The task: find the share of Al replaced by In at which the shear modulus of AlP (zinc blende) comes to 41.2 GPa, within 0.6 GPa. The runs use PBEsol in GPAW. We may pick from 0, 25, 50, 75 and 100 %. No other setting can be run.

The first run, at 50 %, gives 38.1 GPa. That is too low. One run does not show which way to go. So a second run follows at 75 %. It gives 35.2 GPa.

By a straight line through the last two points, the target lies at about 23 %. The run at 25 %, the nearest setting, gives 41.4 GPa. It meets the tolerance. In total the search took three runs.